Calculations with PBE in GPAW are used to find the biaxial strain in the (001) plane at which the volume per atom of Nb2MnSi6 (C222) comes to 14.230 Å³, allowing a deviation of 0.030 Å³. It should be understood that results can be obtained solely at 0, +1, +2 and +3 %.

The search begins at 0 %, where the value obtained is 13.826 Å³. The next run uses +2 % and gives 14.249 Å³. This setting was chosen because the value so far was too low, and stretching a crystal usually gives it more volume.

This value lies within the tolerance, so no further runs are needed. Exactly 14.230 Å³ would, on interpolation between the runs, correspond to a setting of about +1.91 %.